This search looks for the biaxial strain in the (110) plane that brings the strain normal to the plane of Ir (fcc) to -1.03 %, with a tolerance of 0.10 %, using PET-OMAD-S calculations run in UPET. We were able to run the calculations at -3, -1.5, +1.5 and +3 %, and at no other settings.

A first calculation at -1.5 % gives a value of 0.91 %. Because a crystal that is stretched in a plane usually gets thinner across it, a result that is too high tells us which side of the range to try next. We therefore choose +3 % and obtain -1.22 %. The target is enclosed by the runs at -1.5 % and +3 %. A run at +1.5 %, between these two, yields -0.71 %. The target of -1.03 % lies between the results for +1.5 % and +3 %. These are neighbouring settings, and neither is within the tolerance, so the search stops without a match. Of the two, +3 % is closer, at -1.22 %. Drawing a straight line between the results, the target would be reached at about +2.4 %.